Among 9 crystals that contain sulfur, the search looks for one whose band gap comes to 1.577 eV, give or take 0.070 eV, calculating candidates one by one with HSE06@PBE in GPAW. The crystal structures used here had previously been brought to equilibrium with r2SCAN.

The table below lists the mean atomic mass of each candidate, which is already known.

| candidate | structure | mean atomic mass (u) |
|---|---|---|
| ZnCd3S4 | Pm | 66.36 |
| HgPbS2 | R3m | 117.98 |
| Rb2Pt3Se2S2 | Cmmm | 108.69 |
| Ba2GeSe2S2 | P2_1/m | 81.34 |
| Mg3Zn4HgS8 | R3m | 49.47 |
| CdPbSeS | R3m | 107.66 |
| Na2TaNbS6 | R3 | 51.22 |
| Pb4TeSe2S | C2/m | 143.30 |
| Mg6Se5S | Cm | 47.73 |

Earlier results for crystals that contain sulfur offer a useful guide: among them, a higher mean atomic mass mostly goes with a smaller band gap. That pattern shapes the choice of which candidate to try.

1. To start with, Ba2GeSe2S2 is calculated and gives 2.713 eV.
2. The value lies above the target. A higher mean atomic mass is needed, and Pb4TeSe2S, with 143.30 u, gives 0.830 eV.
3. On a linear estimate from the last two results, the target lies at a mean atomic mass near 118.72 u. HgPbS2, with 117.98 u, is the closest of the remaining crystals and gives 1.564 eV.

That is within the tolerance, so this crystal is the one the search was looking for, found after three runs.